At which strain along [100] under uniaxial stress does the mean nearest-neighbour distance of ScNbO4 (Cmmm) reach 2.019 Å, within 0.001 Å? We answer this with SevenNet-l3i5 calculations in SevenNet. The calculations are limited to a fixed set of settings, namely -1.6, -0.8, 0, +0.8 and +1.6 %.

A first calculation at 0 % yields 2.025 Å. So far the value is too high. Since stretching a crystal usually moves its atoms apart, the next run moves to the side that this points to, with -1.6 %, and gives 2.015 Å.

From a linear estimate based on the last two runs, the target lies at about -0.96 %. Running at -0.8 %, the nearest available setting, yields 2.020 Å. That is within the tolerance, so the search stops here.